### Tuning WSi2 (I4/mmm) to a wanted c-axis Drude plasma energy by varying the strain along [001] under uniaxial stress

At what strain along [001] under uniaxial stress does WSi2 (I4/mmm) reach a c-axis Drude plasma energy of 3.303 eV, to within 0.020 eV? Calculations with PBEsol in the unnamed plane-wave code can settle this. For this one, runs can be done at -1.5, 0, +1.5 and +3 % and nowhere in between.

Starting at 0 %, the run gives 3.055 eV.

This falls short of the target. To find out which way to move, the next run is at -1.5 %, and it comes out at 3.005 eV.

Since the value got further from the target, the next run goes the opposite way, to +3 %. It gives 3.309 eV.

That meets the target within the tolerance, and the search ends here.